## Target lattice parameter a of LaLuS3 (Pnma): determination of the required share of La replaced by Sc

Sought is the share of La replaced by Sc at which LaLuS3 (Pnma) has a lattice parameter a of 6.901 Å, within 0.030 Å. Calculations with PET-OMAD-S in UPET are used. Calculations can be carried out only at 0, 25, 50, 75 and 100 %.

The first run, at 50 %, gives 7.040 Å. This is too high, and the direction is not yet known, so a second run is made at 75 %. It gives 6.902 Å. Since the target is reached within the tolerance, the search is complete.